This search looks for the strain along [0001] under uniaxial stress that brings the mean nearest-neighbour distance of ZnHgSeS (R3m) to 2.439 Å, to within 0.001 Å, using PBEsol calculations in VASP 6.6.1. Only the settings -3.6, -2.4, -1.2 and 0 % are supported for runs.

At 0 %, the first run yields 2.442 Å. It is known that stretching a crystal usually moves its atoms apart. As the value so far is too high, -2.4 % is the appropriate next setting. It yields 2.436 Å. The linear estimate from the last two runs is about -1.2 %. The run at -1.2 %, the closest available setting, gives 2.439 Å. That lies within the tolerance, which ends the search.

Each run mentioned so far is listed below, ordered by the time it was made.

| strain (%) | mean nearest-neighbour distance (Å) |
|---|---|
| 0 | 2.442 |
| -2.4 | 2.436 |
| -1.2 | 2.439 |